Matching a required maximum zone-centre phonon frequency without LO shift within a set of crystals that contain lanthanum

Which of 14 crystals that contain lanthanum reaches a maximum zone-centre phonon frequency without LO shift of 583.7 cm⁻¹ within 20.0 cm⁻¹? I address this with PET-MAD-S 1.6 calculations in UPET, one candidate after another. Below, the candidates are listed with their mean atomic mass, which is already known.

```
candidate            mean atomic mass (u)
La2SbClF2 (P4mm)                     78.8
LiLa2MgAg4 (P4/mmm)                  92.6
LaSi2 (I4_1/amd)                     65.0
KLaAl2Ge2 (Pmm2)                     62.9
CaLaAuSi3 (Amm2)                     76.7
LaGaRu (P4/nmm)                     103.2
LaPt2GeSn (Pmm2)                    144.1
LaAl3Pd (I4mm)                       65.3
LiLaSO (P4/nmm)                      48.5
SrLa (WC type)                      113.3
LaAgSO (P4/nmm)                      73.7
LaIr3Pb2 (P6/mmm)                   188.3
LaScAlN3 (P3m1)                      42.1
LaAl6 (Pm-3m)                        43.0
```

Earlier results for crystals that contain lanthanum show that those with a higher mean atomic mass mostly have a lower maximum zone-centre phonon frequency without LO shift. I use this trend to guide the choice of the next candidate.

A first calculation for LiLa2MgAg4 yields 222.7 cm⁻¹. Since the value is too low, the next candidate should have a lower mean atomic mass. I take LaScAlN3 (42.1 u), which yields 636.3 cm⁻¹. The last two results, joined by a straight line, place the target at a mean atomic mass of roughly 48.5 u. I take LiLaSO, whose mean atomic mass of 48.5 u is closest, and obtain 512.6 cm⁻¹. With the result below the target, I move to LaAl6, whose mean atomic mass of 43.0 u is lower. The calculation gives 585.6 cm⁻¹. The calculation for LaAl6 gives 585.6 cm⁻¹ and thus meets the target. In total, I needed four runs.